**Finding the uniaxial strain along x that gives Ga2O3 (corundum) a chosen minimum direct gap**

Which uniaxial strain along x gives Ga2O3 (corundum) a minimum direct gap of 2.88 eV? A deviation of up to 0.02 eV is accepted. The minimum direct gap is calculated with LDA in the unnamed code. The available settings are 0, +0.75, +1.5, +2.25 and +3 %. No others can be computed.

Start at 0 %. This gives 3.31 eV. The result is too high, and the first run sat at the edge of the range. So only one direction is left. Running +1.5 % gives 3.11 eV.

A straight line through the last two results points to +3.22 %. The nearest setting we can use is +3 %. It gives 2.89 eV. That is within the tolerance, so no further run is needed. Total: three runs.